### NiCu4AgSn2 (R3m): search over pressure for a target volume per atom

Calculations with PBEsol in VASP were used to find the pressure that brought the volume per atom of NiCu4AgSn2 (R3m) to 13.991 Å³, within 0.040 Å³. We could run the calculations at 0, 2, 4 and 8 GPa, and at no other settings.

The series began at 2 GPa, with a result of 14.174 Å³. Result too high. Because pressure lowers the volume per atom, the search moved to 8 GPa, which returned 13.642 Å³. A linear estimate placed the target at about 4.1 GPa. The run was made at 4 GPa instead, as the nearest possible setting, and gave 13.982 Å³. That met the target within the tolerance. The search was closed after three runs.